Share of In replaced by Ga needed for a given mean nearest-neighbour distance in InAs (rock salt)

At what share of In replaced by Ga does the mean nearest-neighbour distance of InAs (rock salt) come to 2.804 Å, within a tolerance of 0.008 Å? Calculations with HSE06 in VASP 6.6.1 are used to find out. For this question the available runs cover 0, 25, 50, 75 and 100 % only.

The first run, at 75 %, gives 2.716 Å. The value lies below the target. With only one point it is unclear in which direction to move, so the next run is at 100 %. It gives 2.664 Å.

A straight line through the last two runs reaches the target at about 33 %. The nearest available setting is 25 %, which gives 2.800 Å. The result lies within the allowed deviation from the target, so the search ends after three runs.